### Tuning the transverse strain of MgZnGe2O6 (R3) through the strain along [11-20] under uniaxial stress

Using VASP 6.6.1 and PBEsol, we look for the strain along [11-20] under uniaxial stress at which the calculated transverse strain of MgZnGe2O6 (R3) equals -0.3 %, allowing a deviation of 0.1 %. The set of possible settings is fixed: runs can be made at -2.4, -1.2, +1.2 and +2.4 %, but not at any other value.

The first calculation, at -2.4 %, yields 0.8 %. Since the value is too high and a crystal that is stretched in one direction usually shrinks across it, there is no need to test settings on the other side. The next run, at -1.2 %, produces 0.4 %. The linear estimate based on the last two runs is about +0.9 %. Since +1.2 % is the nearest setting we have, we run there and find -0.3 %. This meets the target of -0.3 % within the tolerance, and the search is complete.